# Selecting among crystals of two elements by mean nearest-neighbour distance

Here the aim is to find, among 13 crystals of two elements, one with a mean nearest-neighbour distance of 2.512 Å, within 0.040 Å. The calculations use TPSS in VASP and cover one candidate at a time.

The mean atomic mass is already known for all candidates. It is given in the table below.

| candidate | structure | mean atomic mass (u) |
|---|---|---|
| Pb6O | P-31c | 180 |
| YC6 | Pm-3m | 23 |
| LaSb | rock salt | 130 |
| NiMo5 | P-6m2 | 90 |
| YGa6 | Pm-3m | 72 |
| YIr | CsCl type | 141 |
| IrPb | P6/mmm | 200 |
| ZrC | rock salt | 52 |
| VO2 | P4_2/mnm | 28 |
| Ni5Ge3 | C2/c | 64 |
| HfO2 | fluorite | 70 |
| CdTe | zinc blende | 120 |
| VRu3 | Cu3Au type | 89 |

The choice is guided by earlier results. For crystals of two elements, those with a higher mean atomic mass mostly show a larger mean nearest-neighbour distance. The first calculation is for IrPb. Its mean nearest-neighbour distance is 2.823 Å. The value is too high. So the search moves to a lower mean atomic mass. The next candidate is Pb6O (180 u), which gives 2.533 Å. That matches the target. No further crystal needs to be checked.